## Minimum direct gap of CsPbBrCl2 (P4/mmm) as a function of strain along [100] under uniaxial stress

Calculations with SCAN in GPAW 26.7.0 were used to find the strain along [100] under uniaxial stress giving CsPbBrCl2 (P4/mmm) a minimum direct gap of 1.87 eV, within 0.01 eV. The structures used here came from an earlier relaxation with PBEsol. Only the settings -3, -2, -1 and 0 % were available for the runs.

The run at −3 % came first and gave 1.67 eV. After the first run at an extreme setting gave a value that was too low, the search was limited to settings on one side. The result for −2 % was 1.75 eV. The last step had gone the right way but not far enough, so the next run was made further on, at −1 %. It gave 1.81 eV. A linear estimate from the last two runs put the target at about 0.0 %. The run was made at 0 %, the nearest available, and gave 1.87 eV. With this the target was reached within the tolerance. The search took four runs in total.